# Finding the biaxial strain in the (10-10) plane that gives NaBiO2 (R-3m) a chosen band gap

Using PBE in VASP, we look for the biaxial strain in the (10-10) plane that brings the band gap of NaBiO2 (R-3m) to 0.956 eV, within 0.006 eV. Here the calculation accepts only a few settings, namely 0, +1.5, +3 and +4.5 %.

At 0 %, our first run yields 0.987 eV. Our first choice is the setting at one end of the range, and the result is too high. Only one side is left to search. We continue with +1.5 %, which gives 0.955 eV. That value lies close enough to the target, 0.956 eV, and we stop after two runs.